The task is to pick out, from 9 crystals of space group P-43m that contain arsenic, a crystal whose maximum zone-centre phonon frequency without LO shift is 217.34 cm⁻¹ within 7.00 cm⁻¹. Each candidate is calculated in turn with MACE-MPA-0, using MACE. For reference, these are the volumes per atom of the candidates, known from earlier calculations:

| candidate | volume per atom (Å³) |
|---|---|
| Mg4Cu4AsP3 | 16.7 |
| Al4SbAs3 | 24.7 |
| GaIn3As4 | 28.2 |
| Al4Sb3As | 28.1 |
| Ga4AsN3 | 14.3 |
| Al4AsN3 | 12.9 |
| Cd4Cu4AsP3 | 18.8 |
| In4SbAs3 | 31.3 |
| Al4As3P | 22.6 |

For crystals of space group P-43m that contain arsenic, earlier results suggest that the volume per atom and the maximum zone-centre phonon frequency without LO shift mostly move in opposite directions: a larger volume per atom tends to mean a lower maximum zone-centre phonon frequency without LO shift. I chose the candidates with this in mind. Starting with Al4As3P, the result was 368.69 cm⁻¹. That is too high, so the next candidate has a larger volume per atom: In4SbAs3, with 31.3 Å³. It gave 198.01 cm⁻¹. A linear estimate from the last two results points to a volume per atom of about 30.3 Å³. I took GaIn3As4, the nearest of those left with 28.2 Å³, and got 221.28 cm⁻¹. That matches the target of 217.34 cm⁻¹ within the tolerance, so this is the crystal I was looking for. It took three runs to find it.